The question was which of 12 crystals that contain scandium had a formation energy of -1.29 eV/atom, within 0.09 eV/atom. I calculated the formation energy for one candidate at a time with r2SCAN in the unnamed code. For each candidate, the volume per atom from earlier calculations is shown in the table.

```
candidate          volume per atom (Å³)
ScInO3 (Cm)                      12.597
YSc2InN4 (I4/mmm)                12.595
Sc2O3 (Pna2_1)                   12.321
Sc3InN (Pm-3m)                   17.680
YSc4N5 (I4/m)                    12.069
ScCuSe2 (I-42d)                  24.210
LuSc4N5 (I4/m)                   11.769
Sc6In2CN (Fm-3m)                 18.197
La6LuSc (Pmm2)                   35.072
Sc3Al2N5 (I4/mmm)                10.298
Y2Sc2Si3 (P-6m2)                 25.443
Sc2GeTe (I-42d)                  32.014
```

I relied on a trend seen in earlier results for crystals that contain scandium: a larger volume per atom mostly came with a higher formation energy. My first pick was YSc4N5, with a result of -2.11 eV/atom. Too low, so I moved to a larger volume per atom and tried Sc3InN, whose volume per atom is 17.680 Å³. The result was -1.29 eV/atom. With this crystal inside the tolerance, the search was complete after two runs.